We want to find the biaxial strain in the (001) plane at which MgZnTe2 (P-4m2) has a band gap of 2.628 eV, give or take 0.010 eV. To do so, we run calculations with mBJ in VASP. These calculations start from structures that had already been relaxed, using PBEsol rather than the method applied here. It helps to keep in mind that the calculations cover just 0, +1, +2 and +3 %, and nothing beyond these settings.

The search opens at +3 %, with a result of 2.412 eV. The first run already used a setting at one end of the available range, and its result came out too low. That leaves only settings on one side to try, so the next run uses +2 %. It gives 2.514 eV. Drawing a straight line through the two most recent results points to about +0.9 %. We take the closest setting, +1 %, and get 2.629 eV. That result lies within the tolerance, and the search ends here, after three runs.

Here are the same runs again, set out in a table in the sequence in which they were done.

```
strain (%)	band gap (eV)
3	2.412
2	2.514
1	2.629
```